To find a crystal among 11 crystals that contain germanium with a longitudinal speed of sound of 4.41 km/s, within 0.20 km/s, the candidates were calculated one by one with PBE, using GPAW. Before the search, the volume per atom of every candidate was available from earlier work, and these values were tabulated as follows.

| candidate | structure | volume per atom (Å³) |
|---|---|---|
| Si2GeSnO8 | P2/m | 9.55 |
| Ge5C3 | P-43m | 14.87 |
| BaMoGeO6 | P312 | 14.96 |
| Sc3GaGe | Pm-3m | 25.22 |
| Ge2Se3S | C2 | 28.41 |
| Si3GeC4 | P-43m | 10.96 |
| Pd3Ge | Cu3Au type | 15.19 |
| Ge4Te3S | Pm-3m | 25.44 |
| Si7Ge5 | P3m1 | 21.82 |
| CaGa2GeTe | P6_3mc | 27.19 |
| Mg4SiGe | P4/mmm | 21.73 |

For crystals that contain germanium, a larger volume per atom had mostly coincided with a lower longitudinal speed of sound in earlier results, so candidates were selected with this in mind.

1. For the first candidate, Si7Ge5, the calculation gave a longitudinal speed of sound of 6.53 km/s.
2. The result was too high. A candidate with a larger volume per atom was therefore chosen, Ge2Se3S at 28.41 Å³, and it gave 2.78 km/s.
3. A straight line through the last two results placed the target at a volume per atom of about 25.55 Å³. Of the remaining candidates, Ge4Te3S came nearest, with 25.44 Å³, and gave 4.33 km/s.

This crystal met the target within the tolerance, which concluded the search after three runs.